# Point defects in crystals that contain nitrogen: selection by defect formation energy

Which of 14 point defects in crystals that contain nitrogen has a defect formation energy of 3.0 eV, within 0.5 eV? Candidates are calculated one by one with PBEsol in the unnamed code. Outward shift of the neighbours of the candidates, from earlier calculations:

```
candidate     crystal structure                                                                 defect  mean outward shift of neighbours (Å)
Ta4SeS3N4                  I4mm          S vacancy (next to 4 N, 2 S, 2 Se and 5 Ta), cell of 23 atoms                                  −0.1
Si2GeN4                      P1                             N vacancy (site 9 of 16), cell of 27 atoms                                  −0.1
ScInN2                     R-3m                                            N vacancy, cell of 27 atoms                                   0.0
SiGe5N8                      Pm                             Ge vacancy (site 1 of 5), cell of 27 atoms                                   0.1
Nb2WCN2                    P3m1                     Nb vacancy (next to 3 C and 3 N), cell of 23 atoms                                   0.1
ZrHf2Sn3N8                   P1                      Zr-on-Sn antisite (site 2 of 3), cell of 28 atoms                                   0.0
Y3Al2GaIn2N8                 Cm               N vacancy (next to 2 Al, 1 Ga and 3 Y), cell of 31 atoms                                   0.0
TaN                     WC type  N vacancy, −2.4% biaxial strain in the (0001) plane, cell of 35 atoms                                   0.0
AlN                           –                                    Al vacancy, sheet, cell of 31 atoms                                   0.1
ZrHfN                    Pmn2_1                                           Hf vacancy, cell of 23 atoms                                   0.0
Sc3Al2InN6                 P3m1                              N vacancy (site 4 of 6), cell of 47 atoms                                   0.0
Ta4NbN5                   P-6m2                             Ta vacancy (site 1 of 2), cell of 39 atoms                                   0.1
Al4PN3                    P-43m                                      N-on-P antisite, cell of 64 atoms                                  −0.3
AlGa6InN8                    Pm                              N vacancy (site 8 of 8), cell of 31 atoms                                   0.0
```

Earlier results for point defects in crystals that contain nitrogen show that a larger outward shift of the neighbours mostly comes with a higher defect formation energy. This guides the choice of candidate.

1. The first crystal calculated is the Nb vacancy in Nb2WCN2, with a defect formation energy of 4.5 eV.
2. This is too high, so a crystal with a smaller outward shift of the neighbours comes next: the N vacancy in ScInN2, whose outward shift of the neighbours is 0.0 Å. It gives 2.9 eV.

The result is close enough to 3.0 eV, so this crystal is the one. Search finished.